At which pressure does the lattice parameter a of Pd2Ru3Si3Ge2 (Cmmm) reach 4.199 Å, within 0.001 Å? To answer this I ran calculations with MACE-MPA-0 in MACE. As it stands, we can compute results at 0, 1.5, 3 and 4.5 GPa and at no other settings.

I began at 0 GPa, which gave 4.214 Å. It is known that pressure usually shortens the lattice parameters. As the value was too high, the next run used 1.5 GPa, and the result was 4.206 Å. Drawing a straight line through the last two results, one arrives at about 2.8 GPa. The closest setting available is 3 GPa, and it gave 4.199 Å. With this result the target is met within the tolerance, after three runs.